**Matching a required mean nearest-neighbour distance within crystals that contain bismuth**

For 16 crystals that contain bismuth I look for a mean nearest-neighbour distance of 2.94 Å, allowing 0.02 Å. The mean nearest-neighbour distance is calculated in UPET with PET-OMat-S+D3(BJ), one candidate after another. Each candidate's mean atomic mass is given below. These values are known before the search starts.

| candidate | structure | mean atomic mass (u) |
|---|---|---|
| BiSbS2 | P3m1 | 99 |
| SrBiIO2 | Cmcm | 91 |
| BiSb3Te6 | R3m | 134 |
| InBiTe3 | C2/m | 141 |
| BiSb3S6 | R3m | 77 |
| InBi3S6 | R3m | 93 |
| InBi2SbTe4Se2 | Cm | 132 |
| CuBiCl4 | C2/m | 69 |
| Ba2TaBiO6 | C2/m | 76 |
| Bi3SbTe6 | Pm | 151 |
| InBi2SbTe6 | Pm | 142 |
| BiSb3Se6 | R3m | 105 |
| Bi2SeS2 | Pm | 112 |
| Bi2TeSeS | R3m | 131 |
| BiSb3Te6 | Pm | 134 |
| Cs5Sr2Bi2Sb | I4mm | 138 |

For crystals that contain bismuth, earlier results show that a larger mean nearest-neighbour distance mostly comes with a higher mean atomic mass. This guides my choice among the candidates.

I start with InBi2SbTe6 and obtain 3.03 Å. The value exceeds the target. Next comes BiSb3Te6 (R3m), with a lower mean atomic mass of 134 u, and it gives 3.05 Å. With BiSb3Te6 (R3m) the value moved the wrong way, which shows that mean atomic mass is not the only factor. I carry on. Since the result lies above the target, I choose a candidate with a lower mean atomic mass. It is Bi2TeSeS (131 u), and the result is 2.94 Å. The search is complete after three runs, since this is the crystal sought.